# Target bulk modulus across crystals that contain selenium

The aim is to find, among 9 crystals that contain selenium, one with a bulk modulus of 81.5 GPa, within 2.0 GPa. Candidates are calculated one by one with PBEsol+D3 in GPAW 26.7.0.

The volume per atom of every candidate is known from earlier calculations:

| candidate | structure | volume per atom (Å³) |
|---|---|---|
| Cd3Te2Se | I-4m2 | 30.822 |
| BeSe | rock salt | 14.213 |
| Mg3ZnSe4 | P-43m | 24.456 |
| GeSeS | P3m1 | 20.100 |
| Ba4SeS3 | Pm-3m | 32.265 |
| BeSe | zinc blende | 16.649 |
| BeSe | wurtzite | 16.666 |
| BeSe | NiAs type | 14.224 |
| Zn3Te2Se | I-4m2 | 25.200 |

In earlier results for crystals that contain selenium, those with a larger volume per atom mostly have a lower bulk modulus. The choice of candidate follows this trend.

Candidate one is GeSeS, at 41.3 GPa. This is too low, so the next candidate has a smaller volume per atom: BeSe (rock salt), at 14.213 Å³. It gives 97.0 GPa. Linear estimate: a volume per atom of about 15.851 Å³. Nearest remaining candidate: BeSe (zinc blende), at 16.649 Å³, giving 81.8 GPa. That matches the target of 81.5 GPa, so this is the crystal sought. The search ends after three runs.